We sought the pressure at which NiPtRu2 (P2/m) had a lattice parameter c of 4.6334 Å, within 0.0030 Å, and answered the question with PBE in VASP 6.6.1. Only the settings 0, 3, 6 and 12 GPa were open to calculation.

The first run, at 12 GPa, gave 4.5876 Å.

The current result was too low. As pressure usually shortens the lattice parameters, the setting was moved to 6 GPa, where the value came out at 4.6183 Å.

A straight line through the two most recent runs met the target at roughly 3.0 GPa. Since 3 GPa was the nearest available setting, it was taken next. It gave 4.6350 Å.

The result was therefore close enough to the target of 4.6334 Å, and no further runs were made.